### Target film height for Sc2GeTe2Se2 (single layer): search over biaxial strain in its plane

This search targets a film height of 10.635 Å, within 0.007 Å, for Sc2GeTe2Se2 (single layer), varying the biaxial strain in its plane. All runs use rev-vdW-DF2 in VASP 6.6.1. Calculations are available only at the following settings: -1, -0.5, 0, +0.5 and +1 %.

The search starts at 0 %, with a result of 10.562 Å. The result falls short of the target. To establish the direction, a second run is made at −0.5 %. It gives 10.596 Å. A linear estimate based on the last two runs points to about −1.07 %, and the nearest available setting, −1 %, yields 10.634 Å. This is within the tolerance, and the search was stopped after three runs.